**Y2ZrCdO6 (P2_1/c): the strain along [100] under uniaxial stress needed for a target minimum direct gap**

This search finds the strain along [100] under uniaxial stress that gives Y2ZrCdO6 (P2_1/c) a minimum direct gap of 2.11 eV, within 0.01 eV. Each run is a PBE calculation in VASP 6.6.1. No setting other than -3, -1.5, 0, +1.5 and +3 % can be run.

Run one, at 0 %: 2.03 eV. One run cannot show the direction for a value below the target. A run at -1.5 % is added and gives 2.10 eV. This matches the target within the tolerance. The search ends here, after two runs.